### Crystals of three elements: search for a prescribed band gap

Calculations with PBE0@PBE in GPAW 26.7.0 are carried out on 10 crystals of three elements, one at a time, to find one with a band gap of 3.93 eV, within 0.10 eV. The atomic positions and cell parameters were fixed at the result of a preceding relaxation with r2SCAN. The following table lists the candidates and their known mean atomic mass.

\begin{tabular}{lrr}
\hline
candidate & structure & mean atomic mass (u) \\
\hline
Al3InAs4 & Pm & 62 \\
Li2CN2 & I4/mmm & 11 \\
Ga2SeS & Pmn2\_1 & 63 \\
GaAlP2 & P3m1 & 40 \\
Pb2SO5 & C2/m & 66 \\
H4BrN & P-43m & 16 \\
Li2GeS3 & Cmc2\_1 & 30 \\
Si2GeN4 & Imma & 26 \\
Al3InN4 & Pm & 31 \\
CsPbCl3 & cubic perovskite & 89 \\
\hline
\end{tabular}

The selection of candidates is guided by earlier results for crystals of three elements, in which a higher mean atomic mass mostly goes with a smaller band gap.

Starting with Li2GeS3, the result obtained is 4.25 eV.

Being above the target, this result points to a crystal with a higher mean atomic mass. Al3InN4, whose mean atomic mass is 31 u, gives 4.00 eV.

This crystal is therefore the one sought, and the search ends after two runs.